### A search of crystals of space group P2/m for a target net spin moment per atom

The task is to find, among 9 crystals of space group P2/m, a crystal whose net spin moment per atom is 0.17 μB, allowing a deviation of 0.01 μB. We calculate the candidates one after another with LDA in SIESTA 5.4.2. The geometry of each crystal was fixed in advance by a relaxation with rev-vdW-DF2.

Before we begin, it is helpful to see the density of states near the Fermi level of each candidate. The values in the table come from earlier calculations.

| candidate | DOS within 0.2 eV of the Fermi level (states/eV per atom) |
|---|---|
| ReSnSe4 | 0.8 |
| NbFeSe2O2 | 0.6 |
| CrPtS4 | 0.4 |
| TaFeTe4 | 0.7 |
| CrAsSe4 | 0.5 |
| TaCrTe4 | 0.4 |
| CrPtTe4 | 0.4 |
| CrPtSe4 | 0.4 |
| NbFeTe4 | 0.7 |

It helps to know a trend seen in earlier results for crystals of space group P2/m: a higher density of states near the Fermi level usually comes with a smaller net spin moment per atom. We rely on this trend when picking candidates. A first calculation is made for ReSnSe4. The result is 0.00 μB. Since the value is too low, the next candidate should have a lower density of states near the Fermi level. We take NbFeSe2O2 (0.6 states/eV per atom) and find 0.53 μB. Because this is too high, the next run is for TaFeTe4, a crystal with a higher density of states near the Fermi level (0.7 states/eV per atom). It yields 0.17 μB. This crystal meets the target within the tolerance, which concludes the search.